At which strain along [110] under uniaxial stress does the mean nearest-neighbour distance of Hf5CN4 (I4/mmm) reach 2.21 Å, within 0.01 Å? Calculations with PBE in VASP 6.6.1 answer this. We are restricted to runs at -4.5, -3, -1.5 and 0 %.

Starting at 0 %, we obtain 2.27 Å. The value so far is too high. Since stretching a crystal usually moves its atoms apart, the next setting to try is -1.5 %, which gives 2.24 Å. A linear estimate based on the last two runs gives about -3.0 %. Running at the nearest setting, -3 %, yields 2.21 Å. This is within the tolerance of the target, so the search ends here.